# Selecting one of the crystals of four elements by its minimum direct gap

To find which of 9 crystals of four elements has a minimum direct gap of 1.364 eV within 0.100 eV, candidates are calculated one at a time with r2SCAN in VASP.

The following values of mean nearest-neighbour distance come from earlier calculations on the candidates.

| candidate | structure | mean nearest-neighbour distance (Å) |
|---|---|---|
| Ga2In2Te3Se | Fmm2 | 2.8572 |
| KLiTa2O6 | Cmmm | 2.1211 |
| Ba2ZrPbO6 | Fm-3m | 2.2752 |
| Zn2CdHg3Te6 | P3m1 | 2.7496 |
| Li2ZnSnS4 | I-4 | 2.3696 |
| RbCa4AsO3 | P-6m2 | 2.3866 |
| Pb4Te2SeS | P4/mmm | 3.1650 |
| CaYAsS | P4/mmm | 2.8829 |
| Na2TaNbS6 | R3 | 2.3886 |

Among crystals of four elements, a larger mean nearest-neighbour distance has mostly gone with a smaller minimum direct gap in earlier results, and the search uses this as a guide.

The first candidate is Ba2ZrPbO6, with a minimum direct gap of 2.777 eV. To bring the value down, a crystal with a larger mean nearest-neighbour distance is chosen: Zn2CdHg3Te6, at 2.7496 Å. It gives 0.235 eV. That is too low, so a crystal with a smaller mean nearest-neighbour distance comes next: Na2TaNbS6, whose mean nearest-neighbour distance is 2.3886 Å. It gives 1.326 eV. Since the value is within the tolerance, this crystal is the answer, and no further crystals need to be checked.